The target is a strain normal to the plane of −1.14 % for MnFeNiPt (Pmmm), with a tolerance of 0.20 %. The setting varied is biaxial strain in the (001) plane, and each point is calculated with LDA in VASP 6.6.1. Calculations are available only at -2.4, -1.2, +1.2 and +2.4 %.

At −1.2 %, the first calculation yields 1.17 %. The value so far is too high. Since a crystal that is stretched in a plane usually gets thinner across it, the next run uses +1.2 %, which gives −1.17 %.

That matches the target of −1.14 % within the tolerance, and the search stops here. Exactly −1.14 % would lie at about +1.17 %, interpolated between the runs.